**Finding the biaxial strain in the (100) plane that gives Ba2ZrSnO6 (P4/mmm) a chosen band gap**

Problem: find the biaxial strain in the (100) plane for which the calculated band gap of Ba2ZrSnO6 (P4/mmm) lies within 0.040 eV of 1.966 eV. Method: PBEsol, in VASP. Only the following settings are available for runs: -1.5, 0, +1.5 and +3 %.

The first run, at 0 %, gives 2.252 eV.
The first value lies above the target. To learn which way to move, we add a run at +3 %, giving 1.688 eV.
If the value changes linearly, the target lies at about +1.5 %. So we take +1.5 %, the nearest setting, and find 1.962 eV.
We have reached the target of 1.966 eV within the tolerance, which ends the search.